Calculations with GFN1-xTB in tblite are used to find out which biaxial strain in the (001) plane brings the density of Al5As4P (I-4) to 3.63 g/cm³, to within 0.01 g/cm³. No settings other than -4.5, -3, -1.5 and 0 % can be used in the calculations.

Starting at 0 %, the calculated value is 3.58 g/cm³. At this stage the value is too low. Since stretching a crystal usually lowers its density, the search moved to -3 %, and the calculation there gave 3.68 g/cm³. The last two results suggest, using a straight line, that the target lies at about -1.5 %. The run at -1.5 %, the nearest available setting, gives 3.63 g/cm³. Since this lies within the tolerance, no further runs are needed.